The aim here is to find the pressure at which Ti2NbVO8 (Cmm2) attains a density of 4.52 g/cm³, to within 0.01 g/cm³. The answer comes from calculations with MACE-MPA-0, run in MACE. Within this study, a crystal can be computed at 0, 3, 6 and 12 GPa only.

Starting at 3 GPa gives a value of 4.61 g/cm³.

It is well established that pressure raises the density. As the current result was too high, the setting 0 GPa was the sensible next choice, and it returned 4.53 g/cm³.

That is close enough to the target of 4.52 g/cm³, so the search stops after two runs.